The biaxial strain in the (001) plane at which the volume per atom of Zr2HfTiSi4 (Pm) reaches 18.28 Å³, within 0.03 Å³, was determined from vdW-DF2 calculations performed with SIESTA 5.4.2. Only the settings 0, +1, +2 and +3 % could be sampled in the calculations.

A first run at 0 % gave 17.86 Å³. The value obtained so far was too low. Since stretching a crystal usually gives it more volume, the search moved to +1 %, which gave 18.07 Å³. A straight line through the last two runs reaches the target at about +2.0 %. The nearest available setting, +2 %, gave 18.28 Å³. This result agrees with the target within the tolerance, so that no further runs were required.